Target: a density of states near the Fermi level of 2.18 states/eV per atom ± 0.07 states/eV per atom, among 17 films with (11-20) faces that contain scandium. Each density of states near the Fermi level is calculated individually with PBEsol in GPAW.

The mean nearest-neighbour distance of each candidate is known from earlier calculations:

| candidate | crystal structure | film | mean nearest-neighbour distance (Å) |
|---|---|---|---|
| Sc3Hf2B5C5(11-20) | – | 7 Å, Hf at the surface | 1.899 |
| Sc4Ta6C5(11-20) | – | 8 Å, Sc at the surface | 2.109 |
| Ba3Sc2Si10(11-20) | – | 10 Å, Sc at the surface | 2.682 |
| ScBC(11-20) | – | 7 Å, Sc at the surface | 1.886 |
| ScTaC2(11-20) | R-3m | 4.8 Å | 2.156 |
| Y5Sc2B14(11-20) | – | 12 Å, Sc at the surface | 2.046 |
| Sc2Al3B10(11-20) | – | 8 Å, Sc at the surface | 1.899 |
| Ca2MgScSi2(11-20) | – | 9 Å, Sc at the surface | 2.779 |
| Sc5In5P4N6(11-20) | – | 8 Å, P at the surface | 2.255 |
| ScB2(11-20) | P6/mmm | 10.9 Å | 1.978 |
| ScAl2P3(11-20) | P-6m2 | 7.2 Å | 2.420 |
| Sc2Zr3B10(11-20) | – | 8 Å, Sc at the surface | 1.979 |
| Li3Sc2(11-20) | – | 8 Å, Sc at the surface | 2.984 |
| YSc(11-20) | WC type | 5.2 Å | 3.176 |
| ScHfSi(11-20) | P6_3/mmc | 4.7 Å | 2.828 |
| Sc5In5Sb4N6(11-20) | – | 8 Å, Sb at the surface | 2.326 |
| Y2Sc3B5C5(11-20) | – | 7 Å, Y at the surface | 1.887 |

Among films with (11-20) faces that contain scandium, a larger mean nearest-neighbour distance has mostly gone with a higher density of states near the Fermi level in earlier results. The search uses this to pick candidates.

The search begins with Sc2Al3B10(11-20), whose density of states near the Fermi level is 0.25 states/eV per atom. The result is below the target. We move to a larger mean nearest-neighbour distance and try YSc(11-20) (3.176 Å), which gives 2.18 states/eV per atom. This crystal matches the target of 2.18 states/eV per atom, and the search ends after two runs.